Which of 14 crystals of space group P3m1 has a transverse speed of sound of 1.29 km/s, within 0.08 km/s? The transverse speed of sound is computed one candidate at a time with SevenNet-0 in SevenNet 0.13.0.

The table gives the mean atomic mass, known beforehand for all candidates.

| candidate | mean atomic mass (u) |
|---|---|
| Al2GaAs3 | 58 |
| MnCo9PtRu | 73 |
| InNi2CuBi | 101 |
| AlCuPt | 95 |
| ZnCd2HgS4 | 77 |
| SiC | 20 |
| MnCo2Ni | 58 |
| Al2GaP3 | 36 |
| Al2CuPt | 78 |
| Mg3HgSe2S2 | 62 |
| Al2In4Sb5P | 96 |
| Cd2SbBr | 107 |
| Al2GaSb3 | 81 |
| ZnHg2S3 | 94 |

Among crystals of space group P3m1, those with a higher mean atomic mass have mostly had a lower transverse speed of sound in earlier results. That guides which candidate to try.

I started with Al2In4Sb5P. Its transverse speed of sound comes out as 1.59 km/s. Since the value is too high, the next candidate is InNi2CuBi, whose mean atomic mass is higher (101 u). Result: 1.28 km/s. This crystal fits, so the search stops.